Problem: find the pressure for which the lattice parameter a of BaSrZr2O6 (Imm2) equals 5.800 Å within a tolerance of 0.009 Å. Calculations use r2SCAN+rVV10 in VASP. Consider only 0, 4, 8 and 16 GPa, since runs at any other setting are not possible here.

We begin at 0 GPa and obtain 5.875 Å.

The value so far is too high. Since pressure usually shortens the lattice parameters, the next setting is 4 GPa. It gives 5.826 Å.

A linear estimate based on the last two runs gives about 6.1 GPa. At 8 GPa, the nearest available setting, the result is 5.780 Å.

The search ends without a setting that meets the target 5.800 Å. The results for the neighbouring settings 4 GPa and 8 GPa bracket it, yet both lie outside the tolerance. Setting 8 GPa comes closest, with 5.780 Å. By linear interpolation, the target would be reached at about 6.3 GPa.